### Search over biaxial strain in the (0001) plane for a prescribed band gap of HfSe2 (CdI2 type)

At which biaxial strain in the (0001) plane does the band gap of HfSe2 (CdI2 type) come to 0.37 eV within 0.02 eV? This was determined from a series of PBE+D3(BJ) calculations performed with VASP. Runs are available at -3, 0, +1.5 and +3 % and at no other settings.

A calculation at -3 % gives a value of 0.00 eV. Since the first run was made at an extreme setting and the value obtained was too low, the remaining settings all lie on one side. Of these, +1.5 % is the next, and it gives 0.33 eV. The previous step fell short of the target while moving the right way. The next setting, +3 %, gives 0.38 eV. With the target of 0.37 eV now matched within the tolerance, the search ends after three runs. An interpolation of the results places the exact target of 0.37 eV at about +2.70 %.

The table below lists all the calculations described above in the order in which they were carried out.

| strain (%) | band gap (eV) |
|---|---|
| -3 | 0.00 |
| 1.5 | 0.33 |
| 3 | 0.38 |